The aim is to find, among 14 crystals of three elements, one with a longitudinal speed of sound of 5.7 km/s, to within 0.1 km/s. Candidates are calculated one after another with PBEsol, using the unnamed code. Below, the candidates are listed with their known mean atomic masses.

| candidate | structure | mean atomic mass (u) |
|---|---|---|
| Ti2CrPt | Heusler | 85.7 |
| GaIn4N5 | R-3m | 59.9 |
| Ta5RuW4 | P4/mmm | 174.1 |
| TiAl5Ru6 | Cmmm | 65.8 |
| ZrCoGe2 | P4/nmm | 73.9 |
| Cd6SeS5 | P31m | 76.1 |
| In2AuSb3 | Imm2 | 132.0 |
| CaZn3Ga | I4mm | 61.2 |
| Ti3Ta3Al2 | R32 | 92.6 |
| ScHO2 | Pa-3 | 19.5 |
| TiTaCu2 | Pmmm | 89.0 |
| TiMoGe | P3m1 | 72.1 |
| HfTiO4 | P6_3 | 48.4 |
| LuNbO4 | P2/c | 55.3 |

Among crystals of three elements, a higher mean atomic mass has mostly gone with a lower longitudinal speed of sound in earlier results. The search uses this to pick candidates.

Candidate 1 is Ti3Ta3Al2. The calculation gives 4.9 km/s. Since the value lies below the target, we take TiMoGe, whose mean atomic mass is lower at 72.1 u. Its result is 5.0 km/s. Below the target. Next is LuNbO4, with a mean atomic mass of 55.3 u, which is lower. The calculation gives 5.7 km/s. That matches the target 5.7 km/s within the tolerance, and the search ends after three runs.